This report tracks a search among 9 crystals of space group P4/mmm for a maximum zone-centre phonon frequency without LO shift of 772.5 cm⁻¹ within 10.0 cm⁻¹, using PBE in the unnamed code, one candidate per run.

The table lists the volume per atom of each candidate as obtained in earlier calculations.

\begin{tabular}{lr}
\hline
candidate & volume per atom (Å³) \\
\hline
BaNb2PbO6 & 13.8 \\
Cd2TeS & 24.9 \\
SrHfAl2O6 & 10.2 \\
HfAl2PbO6 & 10.4 \\
YCd4SbO4 & 18.5 \\
YCd4AsO4 & 17.4 \\
YCd4PO4 & 16.9 \\
Ca2GaSbO6 & 12.3 \\
ZrHfZn2O6 & 13.8 \\
\hline
\end{tabular}

Earlier results show that for crystals of space group P4/mmm the volume per atom and the maximum zone-centre phonon frequency without LO shift mostly move in opposite directions: a larger volume per atom, a lower maximum zone-centre phonon frequency without LO shift. The choice follows this rule. Run 1, YCd4SbO4: 450.6 cm⁻¹. The result is below the target, so the next candidate has a smaller volume per atom. Ca2GaSbO6, at 12.3 Å³, gives 771.1 cm⁻¹. With the target, 772.5 cm⁻¹, met, this is the crystal sought. The search ends after two runs.